The task is to determine the share of Si replaced by Pb that brings the formation energy of Si3Ge5Sn2 (C2) to 0.1349 eV/atom within 0.0050 eV/atom. All runs use MACE-MPA-0 in MACE. The set of permitted settings is 0, 33.3, 66.7 and 100 %. Runs outside this set are not possible.

The search starts at 33.3 %, which gives 0.1087 eV/atom. This is below the target. One run does not show which direction to go, so a second run is made at 100 %. It gives 0.1618 eV/atom. A straight line through the last two runs reaches the target at about 66 %. The nearest available setting is 66.7 %, which gives 0.1374 eV/atom. The target of 0.1349 eV/atom is met within tolerance, and the search stops here.